Which of 11 crystals that contain vanadium has a Debye temperature of 516.69 K, within 10.00 K? To find out, we run PBEsol calculations in the unnamed plane-wave code, one candidate per run. Earlier calculations have the volume per atom for all the candidates, listed below.

```
candidate    structure  volume per atom (Å³)
TaV2       cubic Laves                 14.60
TaVN            P4/nmm                 11.35
VSnO4          P-42_1m                 10.89
NbVCO             P3m1                  9.86
YScV2O8            I-4                 10.95
TiV2C2            R-3m                 10.35
VWSi4           P4/mmm                 12.94
Ta2VMo3         P4/mmm                 15.57
TiVMoC2            R3m                 10.89
VRh8            I4/mmm                 13.39
VSnO4             Cmmm                 10.93
```

Going by earlier results for crystals that contain vanadium, those whose volume per atom is larger mostly have a Debye temperature that is lower. That steers the next pick. Starting with TaVN, we get a Debye temperature of 549.03 K. The result exceeds the target, and the search turns to a larger volume per atom. The choice is VWSi4, at 12.94 Å³, which yields 679.40 K. So VWSi4 is a step the wrong way, which tells us there's more to this than the volume per atom. A crystal with a larger volume per atom is needed because the last value is too high. The choice falls on TaV2 (volume per atom 14.60 Å³), which gives 266.80 K. A straight line through the last two results puts the target at a volume per atom of about 13.59 Å³. Of the candidates left, VRh8 is nearest, at 13.39 Å³, and gives 518.45 K. That matches 516.69 K, so the search ends here after four runs.